Which strain along a shortest lattice vector under uniaxial stress gives GeSnO4 (single layer) a minimum direct gap of 2.84 eV, within 0.01 eV? Runs with PBE in VASP 6.6.1 are carried out until this is settled. Calculations can be carried out only at the following settings: -1.6, -0.8, 0, +0.8 and +1.6 %.

Starting at +1.6 %, the value comes out as 2.80 eV.

An extreme setting was tried first. Its result falls short of the target, which leaves settings on one side only. Next: +0.8 %, with 2.84 eV. Since this is within the tolerance, the search is complete.